Finding the pressure that gives Rb2Se (antifluorite) the wanted density

This memo describes a search for the pressure at which Rb2Se (antifluorite) has a density of 3.417 g/cm³, within 0.020 g/cm³. Each run is a calculation with PBEsol in GPAW 26.7.0. The available settings are limited to 0, 0.5, 1 and 2 GPa, and no runs are possible between or beyond them.

The search begins at 0 GPa. The result is 3.315 g/cm³. So far the result is too low. It is known that pressure raises the density, and this points to 0.5 GPa as the next setting. That run gives 3.415 g/cm³. That result is close enough to 3.417 g/cm³, and the search stops.